Looking among crystals that contain silicon for one with the wanted formation energy

The question here is which of 10 crystals that contain silicon has a formation energy of −2.1725 eV/atom, within 0.1000 eV/atom. The formation energy is calculated with PBE in Quantum ESPRESSO, one candidate at a time. We already have the mean nearest-neighbour distance of each candidate from earlier calculations. I have listed them here:

| candidate | mean nearest-neighbour distance (Å) |
|---|---|
| W3Si5Ge (Cm) | 2.618 |
| SiSnC2 (P3m1) | 1.987 |
| Li8SiGeO8 (Amm2) | 1.821 |
| TiSi3O8 (P-4) | 1.643 |
| Ag4SiCO6 (C2) | 1.687 |
| HfSi3O8 (P2) | 1.791 |
| BaIn4Si3 (P4/mmm) | 2.871 |
| Si2Sn (antifluorite) | 2.839 |
| CoNiSiGe (Pmm2) | 2.367 |
| Si2GeP4 (P2_1/m) | 2.273 |

Earlier results for crystals that contain silicon show that those with a larger mean nearest-neighbour distance mostly have a higher formation energy, so I used that to guide the choice.

Starting with Si2GeP4, the result was 0.1298 eV/atom. Too high, so the search moved to a smaller mean nearest-neighbour distance. The next candidate, TiSi3O8 with 1.643 Å, gave −2.8178 eV/atom. From the two latest results, a straight line suggests a mean nearest-neighbour distance of roughly 1.781 Å. Among the remaining candidates, HfSi3O8 is closest with 1.791 Å. Its result was −2.6774 eV/atom. That is too low, so the next candidate has a larger mean nearest-neighbour distance: SiSnC2, with 1.987 Å. It gave 0.4293 eV/atom. A linear estimate from the last two results points to a mean nearest-neighbour distance of about 1.823 Å. I took Li8SiGeO8, the nearest of those left with 1.821 Å, and got −2.1670 eV/atom. That matches the target of −2.1725 eV/atom within the tolerance, so this is the crystal I was looking for. It took five runs to find it.